Using GPAW 26.7.0 with PBEsol, we determine the biaxial strain in its plane at which the maximum zone-centre phonon frequency without LO shift of ZnHgBr4 (single layer) comes to 177.6 cm⁻¹, allowing a tolerance of 0.7 cm⁻¹. Runs are limited to 0, +1.2, +2.4 and +3.6 %, and no intermediate settings are available.

A first calculation is made at 0 % and gives 182.9 cm⁻¹. At the extreme setting used first, the value was too high. Settings on one side are therefore the only ones left, and +2.4 % was tried next. It gave 173.2 cm⁻¹. The last two results define a straight line that meets the target at about +1.3 %. At +1.2 %, the nearest setting available, the value is 178.0 cm⁻¹. The target value is thus reached within the tolerance, and the search ends at this point.

All runs mentioned in this section appear in the table that follows, arranged in the order of their execution.

| strain (%) | max. phonon at Γ, no LO shift (cm⁻¹) |
|---|---|
| 0 | 182.9 |
| 2.4 | 173.2 |
| 1.2 | 178.0 |